I was looking for one among 11 crystals that contain selenium with an elastic constant C11 of 98.16 GPa, to within 6.00 GPa. Each candidate was calculated in turn in UPET using PET-OMat-S.

Earlier calculations had given the volume per atom for every candidate, listed below.

\begin{tabular}{lrr}
\hline
candidate & structure & volume per atom (Å³) \\
\hline
Mg3Hg3SeS5 & P3m1 & 25.58 \\
InAgSe2 & R-3m & 23.03 \\
Al3AsSe3 & R3m & 23.98 \\
Hg2TeSe & R3m & 33.89 \\
WSeO6 & P4/mmm & 13.55 \\
FeCo3Se8 & R-3 & 16.55 \\
Mn2SeS & P3m1 & 24.28 \\
Zn4TeSe3 & Pm-3m & 20.75 \\
Rb5AgSe3 & P-62m & 42.65 \\
Be2CdHgSe4 & P3m1 & 23.37 \\
InAg2BSe4 & I-4 & 24.15 \\
\hline
\end{tabular}

For crystals that contain selenium, a larger volume per atom had mostly gone with a lower elastic constant C11 in earlier results. I chose candidates with that in mind. The search began with FeCo3Se8, for which I got 199.43 GPa. Since the value was too high, I went for Be2CdHgSe4, with a larger volume per atom of 23.37 Å³. It came out at 74.45 GPa. A linear estimate from the previous two results put the target at a volume per atom near 22.08 Å³. Next was InAgSe2, whose volume per atom of 23.03 Å³ was the closest left, and it came out at 97.31 GPa. With this crystal inside the tolerance, the search was complete after three runs.